Tuning the density of SrIn2As2 (P6_3/mmc) through the strain along [11-20] under uniaxial stress

To find out at which strain along [11-20] under uniaxial stress the density of SrIn2As2 (P6_3/mmc) equals 5.650 g/cm³ to within 0.005 g/cm³, a series of PBEsol calculations was run in VASP. Only the settings -3.6, -2.4, -1.2 and 0 % were available for the runs.

Starting at 0 %, the calculation returns 5.548 g/cm³. Physics gives a clear hint here: stretching a crystal usually lowers its density. With the value too low, the next setting to try was -2.4 %, and it produced 5.617 g/cm³.

According to a straight line through the last two points, the target lies at about -3.5 %. The nearest setting that can be used is -3.6 %, which gives 5.653 g/cm³. This meets the target of 5.650 g/cm³ within the tolerance, which brought the search to an end.